Finding the pressure that gives Ni3Pd (Fm-3m) a chosen volume per atom

We look for the pressure at which the volume per atom of Ni3Pd (Fm-3m) reaches 11.96 Å³ within 0.02 Å³, and answer this with PBE calculations in VASP 6.6.1. The available settings are 0, 2, 4 and 8 GPa, and no others.

At 2 GPa, the first run yields 12.08 Å³. The value so far is too high. Since pressure lowers the volume per atom, the next run moves to 8 GPa, which gives 11.73 Å³. A straight line through the last two runs reaches the target at about 4.1 GPa. The nearest available setting is 4 GPa, and it gives 11.96 Å³. The value falls within the tolerance, and the search concludes here.